Goal: find the pressure at which Zn4AgPd3 (R-3m) has a density of 10.105 g/cm³ within 0.020 g/cm³, using PBEsol calculations in Quantum ESPRESSO. Runs are possible only at 0, 2, 4 and 6 GPa.

The search begins at 0 GPa, with a result of 9.959 g/cm³. The value so far is too low. Since pressure raises the density, the next run moves to 4 GPa, which gives 10.216 g/cm³. By a linear estimate, the target lies at about 2.3 GPa. Running at the nearest setting, 2 GPa, yields 10.092 g/cm³. The target of 10.105 g/cm³ is met within the tolerance, and the search is complete after three runs.